Finding the biaxial strain in the (010) plane that gives OsAs2 (Pnnm) a target volume per atom

The target is a volume per atom of 17.07 Å³ (within 0.02 Å³) for OsAs2 (Pnnm). Calculations with PBEsol in GPAW 26.7.0 locate the required biaxial strain in the (010) plane. Runs are available at 0, +0.5, +1 and +1.5 % and at no intermediate values.

Starting from 0 %, the result is 16.81 Å³.

Physical reasoning sets the next step: stretching a crystal usually gives it more volume. As the value is too low, the search continues at +1 % and obtains 17.08 Å³. Since this matches the target of 17.07 Å³ within the tolerance, no further runs are needed.